Among 10 crystals that contain indium, we look for a formation energy of -0.61 eV/atom, allowing 0.06 eV/atom. Candidates are calculated one after another with r2SCAN in GPAW 26.7.0.

We list the known mean atomic mass for each candidate here.

```
candidate           mean atomic mass (u)
Y2Sc2InN5 (C2/m)                   45.26
Sc9InSn2B3 (P-3m1)                 52.62
Y3Sc2InN6 (P2/m)                   46.29
InAgSe2 (P3m1)                     95.16
InSb (C2/m)                       118.29
In2NiAgAu (P3m1)                  118.63
In2CdSnAs3P (P1)                   89.56
In2CdS4 (I-4)                      67.18
Al3InN4 (Cm)                       31.47
GaIn2SbAs2 (Cm)                    95.16
```

For crystals that contain indium, earlier results suggest that the formation energy is mostly higher where the mean atomic mass is higher, and the search follows this trend.

We start with Al3InN4, which gives -1.15 eV/atom. The value is too low, and Sc9InSn2B3, having a higher mean atomic mass of 52.62 u, is therefore examined. It gives -0.65 eV/atom. This crystal is the one we were looking for, and the search ends here after two runs.